We looked for the biaxial strain in the (10-10) plane at which the density of ZnS (P6_3mc) comes to 4.28 g/cm³, allowing a tolerance of 0.01 g/cm³. Each run used PBEsol in SIESTA 5.4.2. Calculations are available only at the following settings: -3.6, -2.4, -1.2 and 0 %.

The first run, at -2.4 %, gives 4.23 g/cm³. The value so far is too low. Since stretching a crystal usually lowers its density, the next setting to try is -3.6 %, which gives 4.28 g/cm³. That meets the target within the tolerance, which ends the search after two runs.